**Tuning the lattice parameter b of Mg3Zn3Cd2O8 (Cm) through the pressure**

Here the task is to find which pressure gives Mg3Zn3Cd2O8 (Cm) a lattice parameter b of 3.2251 Å, within 0.0050 Å, and PBEsol calculations in VASP do the work. Keep in mind, though, that runs are possible at 0, 3, 6 and 12 GPa and nowhere in between.

The first run is at 0 GPa, and it comes out at 3.3238 Å.
What we have so far is too high. Physics helps here: pressure usually shortens the lattice parameters. Following that, the next setting is 3 GPa, and it gives 3.2967 Å.
From the last two runs, a straight line suggests about 10.9 GPa. So 12 GPa is next, being the nearest we have, and it comes out at 3.2265 Å.
That meets the target. At 12 GPa we have 3.2265 Å, and it took three runs to get there.

Putting it all in one place, the table shows the runs from above in the same order as they were carried out.

```
pressure (GPa)   b (Å)
0               3.3238
3               3.2967
12              3.2265
```